At what number of layers does the electron affinity of CdCl2 (P-4m2) reach 4.0 eV within 0.1 eV? Runs with r2SCAN+rVV10 in VASP settle this. Calculations are available only at 1, 2, 3 and 5 layers, so the answer must be chosen from these settings.

Starting at 3 layers gives 4.5 eV.

The value is too high so far, and the direction of change is not yet known, so 1 layer is tried next. The result is 4.0 eV.

With this result inside the tolerance, the search stops.